### Tuning the volume per atom of Al4SbAs2P (Pm) by strain along [001] under uniaxial stress

Calculations with PBEsol in VASP are used to find the strain along [001] under uniaxial stress at which the volume per atom of Al4SbAs2P (Pm) comes to 23.80 Å³, to within 0.01 Å³. Calculations are available only at 0, +0.8, +1.6 and +2.4 %.

A first calculation at 0 % yields 23.71 Å³. The value obtained so far is too low. Since stretching a crystal usually gives it more volume, the next setting is +0.8 %, which gives 23.80 Å³. The value is thus close enough to the target of 23.80 Å³, and the search concludes.